Which of 11 films that contain arsenic has an ionisation energy of 5.6 eV, within 0.1 eV? This was determined by calculating the ionisation energy of one candidate at a time in SIESTA with PBEsol.

Values of band gap known from earlier calculations are listed below for each candidate:

\begin{tabular}{lrrr}
\hline
candidate & crystal structure & film & band gap (eV) \\
\hline
AlAs(110) & zinc blende & 4.0 Å & 1.9 \\
GaIn4As4P(11-20) & R3m & 8.4 Å & 1.1 \\
K2Sn2SbAs(10-10) & – & 7 Å, Sb at the surface & 0.3 \\
ZnGeAs2(110) & I-42d & 10.2 Å & 0.4 \\
AlGa2AsP2(100) & I-4m2 & 3.9 Å & 1.8 \\
Ge15As2N18(0001) & – & 8 Å, As at the surface & 0.8 \\
In3Sb2As(11-20) & P3m1 & 4.5 Å & 1.3 \\
Ga2InSbAs2(11-20) & P3m1 & 4.3 Å & 1.4 \\
AlGaAsN(11-20) & P3m1 & 5.3 Å & 0.5 \\
InAs(10-10) & wurtzite & 18.7 Å & 0.4 \\
AlGa2SbAs2(11-20) & P3m1 & 4.1 Å & 1.6 \\
\hline
\end{tabular}

For films that contain arsenic, earlier results show that a larger band gap mostly goes with a higher ionisation energy. This was used to guide the choice. A first calculation for InAs(10-10) yields 4.8 eV. This is too low, so a crystal with a larger band gap is taken next: GaIn4As4P(11-20), with a band gap of 1.1 eV. It gives 5.0 eV. As the result is below the target, AlGa2SbAs2(11-20) was chosen next for its larger band gap (1.6 eV). This gives 5.1 eV. To bring the result up, AlAs(110) was tried, having a larger band gap of 1.9 eV. It gives 5.6 eV. This crystal meets the tolerance and is the one that was looked for.